### Search among crystals that contain titanium for a given transverse speed of sound

Which of 13 crystals that contain titanium has a transverse speed of sound of 5.250 km/s, within 0.100 km/s? The transverse speed of sound is calculated with PET-OMAD-S in UPET, one candidate at a time.

The table gives the known mean atomic mass for every candidate.

\begin{tabular}{lrr}
\hline
candidate & structure & mean atomic mass (u) \\
\hline
TiTaSiC3 & C222 & 48.8 \\
Ti2AlB6 & R-3m & 20.8 \\
Ti3CN2 & P-3m1 & 30.6 \\
Ti2CdPb & Pmmm & 103.8 \\
ZrHf2TiN4 & P2/m & 69.0 \\
Hf2TiC3 & Immm & 73.5 \\
Ti3VC2N2 & R3m & 30.8 \\
Ti2WSi5Ge & C2 & 54.7 \\
Ti7TaSi8 & Pmmm & 46.3 \\
TiW2SnS8 & C2/m & 65.9 \\
Ti2TaVMo2 & Pmma & 86.6 \\
TiTaN2 & P-6m2 & 64.2 \\
Ti2TaC2N & P-3m1 & 52.5 \\
\hline
\end{tabular}

Guide for crystals that contain titanium, from earlier results: a higher mean atomic mass mostly comes with a lower transverse speed of sound. The search starts with Ti2TaVMo2, which gives 2.396 km/s. That is too low, so a crystal with a lower mean atomic mass is next: Ti7TaSi8, at 46.3 u. It gives 3.070 km/s. The result falls short, so the search moves to a lower mean atomic mass: Ti3CN2 (30.6 u) yields 5.719 km/s. On a straight line through the last two points, the target lies near a mean atomic mass of 33.4 u. Ti3VC2N2 (30.8 u) is nearest and yields 5.465 km/s. After four runs, the search stops without a result. The results so far and the rule behind the search put the mean atomic mass of the wanted crystal between 30.8 u and 46.3 u. No untried candidate lies in that range. The closest result was Ti3VC2N2, with 5.465 km/s.